**Finding the share of Ag replaced by Au at which Al3Ag (Cu3Au type) reaches a target density**

For Al3Ag (Cu3Au type), we look for the share of Ag replaced by Au that brings the density to 7.154 g/cm³, within 0.100 g/cm³. The runs are done with MACE-MPA-0 in MACE. Runs can only be done at 0, 25, 50, 75 and 100 %. Nothing in between is available.

A first run at 50 % gives a value of 5.888 g/cm³. The value is below the target. To find the direction, a second run is made at 75 %, giving 6.493 g/cm³. The target is still ahead in the same direction. At 100 %, the result is 7.100 g/cm³. That is close enough to the target of 7.154 g/cm³, so the search stops here after three runs.